Screening crystals of 5 elements for a target formation energy

Which of 13 crystals of 5 elements has a formation energy of -0.4434 eV/atom, within 0.1000 eV/atom? The formation energy is calculated for one candidate at a time with PBEsol in VASP 6.6.1.

Listed below is the mean nearest-neighbour distance for each candidate, as found in earlier calculations.

| candidate | structure | mean nearest-neighbour distance (Å) |
|---|---|---|
| Ba4AlGa3Si4H4 | P3m1 | 2.13 |
| NiPd2PtSiGe3 | Pm | 2.41 |
| Ga2Sb2Te4SeS | Imm2 | 2.85 |
| SrLaCuBO5 | P4bm | 1.83 |
| Zn4Sn4Sb2AsP5 | P1 | 2.44 |
| Ti2TaNbAl8Ni4 | Fmm2 | 2.54 |
| Zn2Ag4Si2S5O3 | P1 | 2.01 |
| AlGa2InSbAs3 | Pmm2 | 2.51 |
| ZrHfTiSiS8 | I-4 | 2.29 |
| Zn2SnPbSb2As2 | Ama2 | 2.55 |
| AlGaIn3As3P2 | Cm | 2.47 |
| BaSrScSbO6 | R3 | 2.14 |
| ScGa2In3Cu6O12 | P-31m | 1.90 |

For crystals of 5 elements, earlier results point to a trend: a larger mean nearest-neighbour distance mostly comes with a higher formation energy. The choice of candidates follows it. The first candidate is AlGaIn3As3P2, with a formation energy of -0.2697 eV/atom. With the value above the target, Zn4Sn4Sb2AsP5 is tried next for its smaller mean nearest-neighbour distance of 2.44 Å. The result is -0.1091 eV/atom. For Zn4Sn4Sb2AsP5, the value moved the wrong way despite the mean nearest-neighbour distance, which shows that the mean nearest-neighbour distance does not decide everything. The search continues from here. Since the result is too high, the next candidate has a smaller mean nearest-neighbour distance. NiPd2PtSiGe3, with 2.41 Å, gives -0.5057 eV/atom. With this crystal found, the search is complete after three runs.